## Searching among crystals of two elements for a target minimum direct gap

We have 15 crystals of two elements and want one with a minimum direct gap of 4.0 eV, give or take 0.2 eV. The minimum direct gap is calculated with HSE06+D3(BJ), using VASP, for one crystal at a time. The crystal structures were relaxed beforehand with a different method, r2SCAN+D3(BJ). We do know one thing in advance: the mean atomic mass of each candidate, listed below.

| candidate | mean atomic mass (u) |
|---|---|
| BeS (wurtzite) | 20.5 |
| C5F4 (P2_1/c) | 15.1 |
| BSe (P-3m1) | 44.9 |
| InSe (P6_3mc) | 96.9 |
| ZrSe2 (R3m) | 83.1 |
| GaSe (R-3m) | 74.3 |
| InS (P-6m2) | 73.4 |
| BeSe (wurtzite) | 44.0 |
| BeS (P-3m1) | 20.5 |
| In2S3 (R-3m) | 65.2 |
| GeS2 (Ibam) | 45.6 |
| HfS2 (Fd-3m) | 80.9 |
| ZrO2 (R-3m) | 41.1 |
| WS2 (P6_3/mmc) | 82.7 |
| PdO2 (CdI2 type) | 46.1 |

For crystals of two elements, earlier results give a useful rule: the mean atomic mass and the minimum direct gap mostly move in opposite directions, so a higher mean atomic mass points to a smaller minimum direct gap. We let this guide the search. We begin with PdO2, which gives 2.8 eV. To bring the result up, we pick a crystal with a lower mean atomic mass, namely BeS (wurtzite) at 20.5 u. The calculation gives 6.3 eV. Fitting a straight line through the last two points, we aim for a mean atomic mass of about 37.3 u. That leads us to ZrO2 (41.1 u), which gives 5.7 eV. Since we are above the target, we move to a higher mean atomic mass. The candidate is GeS2 (45.6 u), and it gives 3.2 eV. Since we are below the target, we move to a lower mean atomic mass. The candidate is BeSe (44.0 u), and it gives 5.0 eV. The result is above the target, so the next candidate should have a higher mean atomic mass. We take BSe, whose mean atomic mass is 44.9 u, and get 4.0 eV. That is within the tolerance, so this crystal is the one we wanted.